Among 14 crystals that contain magnesium, which has a band gap of 1.00 eV? We accept a deviation of 0.10 eV. The band gap comes from LDA calculations in GPAW, one candidate at a time. Before these calculations, each structure was relaxed with r2SCAN. The mean atomic mass of every candidate is known in advance. It is listed below.

```
candidate        structure  mean atomic mass (u)
Mg5Hg3SeS7            P3m1                    64
Mg2SiSnO6               Cm                    29
MgCdHgTe3             P3m1                   120
MgO               P4_2/mnm                    20
MgSn2Pb3Se6           P3m1                   113
MgSe           zinc blende                    52
BaMg2As2             P-3m1                    67
MgAlB4                Immm                    16
MgGaNi2            Heusler                    53
Mg2TiSiO6               R3                    22
MgCd2S3             P6_3mc                    58
Mg2BeCd2HgTe6           Pm                   104
Mg5ZnO6               Cmmm                    24
MgIn2O4             spinel                    45
```

For crystals that contain magnesium, earlier results show that a higher mean atomic mass mostly goes with a smaller band gap. This guides the choice.

1. Starting with MgSe, we obtain 2.41 eV.
2. We need to come down, so we choose Mg2BeCd2HgTe6, whose mean atomic mass is higher, at 104 u. This gives 0.94 eV.

The target was 1.00 eV, and this crystal meets it. We stop after two runs.